This entry determines, by calculations with HSE06@PBE in GPAW, the biaxial strain in the (001) plane that brings the minimum direct gap of LiInO2 (I4_1/amd) to 4.081 eV within 0.006 eV. The calculations start from structures relaxed beforehand with PBEsol. The available runs are limited to the settings -3.6, -2.4, -1.2 and 0 %.

A first run at −2.4 % gives 4.131 eV. This is too high, and a single run cannot show which way to move, so a second run is made at −1.2 %. It gives 4.080 eV. That result lies within the tolerance, and the search is complete. Exactly 4.081 eV would correspond, on interpolation between the runs, to about −1.22 %.